We look for the share of Te replaced by Br that brings the lattice parameter a of CrTe (NiAs type) to 4.119 Å, within 0.001 Å, calculating each setting with PET-OMat-S in UPET. The settings available for the runs are 0, 5.56, 8.33 and 16.67 %, and no others.

The search opens with a run at 5.56 %, which gives 4.123 Å. Since the value is too high and one run cannot tell the direction, we also run at 16.67 %. The result is 4.130 Å. This moved away from the target. We switch to the other side and run at 0 %, which gives 4.119 Å. That meets the target: at 0 % the value is 4.119 Å. This took three runs.